**Finding the strain along [111] under uniaxial stress that gives Cu (fcc) the wanted mean nearest-neighbour distance**

So, for Cu (fcc), we're looking for the strain along [111] under uniaxial stress where the mean nearest-neighbour distance comes out at 2.5405 Å, within 0.0006 Å. Each run is a PW91 calculation in SIESTA. Here the choice is fixed in advance: a run is possible at 0, +1, +2 and +3 % and at no other setting.

Our first run is at 0 %, and it returns 2.5496 Å. Look at where we started: an end of the range, and the value was already too high. Only one direction is left, so we go to +1 %, which gives 2.5468 Å. If the change were linear, the target would be at about +3.3 %. Nearest to that is +3 %, and the run there gives 2.5374 Å. A linear estimate from the last two runs points to about +2.3 %. Taking the nearest available setting, +2 %, we get 2.5404 Å. Here the result is inside the tolerance, and the search is done after four runs.